I look for a volume per atom of 12.75 Å³, within 0.10 Å³, among 9 crystals of space group P4/mmm that contain oxygen. Each candidate is calculated separately with PET-MAD-S 1.6 in UPET 0.3.1.

The table gives the known mean atomic mass of every candidate.

```json
[
  {"candidate": "VGaPb2O6", "mean atomic mass (u)": 63.1},
  {"candidate": "BaZr2SnO6", "mean atomic mass (u)": 53.4},
  {"candidate": "Ba4Ti5PbO15", "mean atomic mass (u)": 49.4},
  {"candidate": "SrZrCo2O6", "mean atomic mass (u)": 39.3},
  {"candidate": "HfNbPb2O6", "mean atomic mass (u)": 78.2},
  {"candidate": "TaO2F", "mean atomic mass (u)": 58.0},
  {"candidate": "CaCuO2", "mean atomic mass (u)": 33.9},
  {"candidate": "Sr3ZrTi2O9", "mean atomic mass (u)": 39.6},
  {"candidate": "KLaNb2O6", "mean atomic mass (u)": 46.0}
]
```

I rely on a trend seen in earlier results for crystals of space group P4/mmm that contain oxygen: a higher mean atomic mass usually means a larger volume per atom. I start with CaCuO2. Its volume per atom comes out at 11.60 Å³. Too low a result was obtained, and the next candidate, KLaNb2O6, was picked for its higher mean atomic mass of 46.0 u. Its result is 13.14 Å³. Linear estimate: the target lies near a mean atomic mass of 42.9 u. The closest remaining candidate is Sr3ZrTi2O9 (39.6 u), which gives 12.74 Å³. So this is the one, and I stop here.